Take Pb2TeS (P4/mmm). Which strain along [100] under uniaxial stress gives it a transverse strain of 0.347 %, to within 0.050 %? We'll find out by running MACE-MPA-0 in MACE 0.3.16. The choices are -1.5, -0.75, +0.75 and +1.5 %. Those are the only settings we can run.

First run: +1.5 %. Result: -0.470 %. Right now we are too low. Here is the physics: a crystal that is stretched in one direction usually shrinks across it. That points to -0.75 %. The result is 0.237 %.

Good direction. Not enough, though. We push on to -1.5 % and get 0.478 %. No setting hits the target. 0.347 % falls between the results of -1.5 % and -0.75 %, which are neighbours. Both miss the tolerance. -0.75 % comes closest, at 0.237 %. Drawing a line between them, we would hit the target near -1.09 %.